# Searching films with (11-20) faces for a chosen ionisation energy

We looked among 12 films with (11-20) faces for one whose ionisation energy came to 3.659 eV, within 0.100 eV, calculating one candidate after another with PBE in GPAW. Before these calculations, the crystal structures had been relaxed with r2SCAN.

For each candidate, the band gap was known from previous calculations. These values are collected in the following table.

| candidate | crystal structure | film | band gap (eV) |
|---|---|---|---|
| Ba2PCl(11-20) | R-3m | 4.6 Å | 1.302 |
| Al2GaAs3(11-20) | P3m1 | 8.0 Å | 1.171 |
| MgCdSeS(11-20) | P3m1 | 6.3 Å | 2.433 |
| Si3Ge(11-20) | R3m | 11.6 Å, H-capped | 0.936 |
| PbS(11-20) | P6_3mc | 4.1 Å | 1.767 |
| ZnCdSe2(11-20) | P3m1 | 10.3 Å | 1.607 |
| NaYS2(11-20) | R-3m | 7.9 Å | 2.445 |
| HfSiC2(11-20) | R3m | 9.8 Å | 0.800 |
| Zn2TeSe(11-20) | R3m | 8.3 Å | 1.752 |
| PbSbAsO6(11-20) | P312 | 5.2 Å | 2.927 |
| InP(11-20) | wurtzite | 8.4 Å | 1.575 |
| SiGe3(11-20) | R3m | 6.0 Å, H-capped | 1.555 |

For films with (11-20) faces, earlier results suggested that a larger band gap usually meant a higher ionisation energy, so the search followed that lead.

First came PbS(11-20), and its ionisation energy turned out to be 4.839 eV. Since the value was above the target, Si3Ge(11-20) was tried next, with a smaller band gap of 0.936 eV. The result was 4.552 eV. That was too high, so the next candidate had a smaller band gap: HfSiC2(11-20), with 0.800 eV. It gave 3.715 eV. This was the crystal in question, since its value lay within the tolerance of the target.